We look for the strain along [001] under uniaxial stress that gives Ta3Nb3C4N2 (Pm) a volume per atom of 12.085 Å³, within 0.010 Å³, using PBE calculations in SIESTA. The available runs cover 0, +1.5, +3 and +4.5 % and nothing in between.

We start at 0 % and obtain 12.056 Å³. So far the result is too low, and stretching a crystal usually gives it more volume. That points the search toward +3 %, where the value becomes 12.203 Å³. Between 0 % and +3 % the value should pass the target, so +1.5 % is the next choice. The result is 12.130 Å³. The result for 0 % and the result for +1.5 % lie on either side of 12.085 Å³, and these two settings are neighbours, so nothing in between is available. Neither value is within the tolerance. The closest is 12.056 Å³, obtained with 0 %, and a straight line between the two results reaches the target at about +0.6 %.

The following table collects each run described so far, from first to last.

```
strain (%),volume per atom (Å³)
0,12.056
3,12.203
1.5,12.130
```